Here we search for the biaxial strain in the (001) plane that gives TiSiO4 (C2) a band gap of 3.794 eV, with a tolerance of 0.006 eV, by running PBE calculations in GPAW 26.7.0. Runs are available at 0, +0.5, +1 and +1.5 % and at no other settings.

Starting at 0 %, the calculation returns 3.827 eV. The value from the first run, made at the end of the range, is too high. The remaining settings all lie on one side, so +1 % comes next. It yields 3.760 eV. The straight line through our last two points crosses the target near +0.49 %. Running at +0.5 %, the closest setting, gives 3.798 eV. We are now close enough to the target of 3.794 eV, and the search is complete after three runs.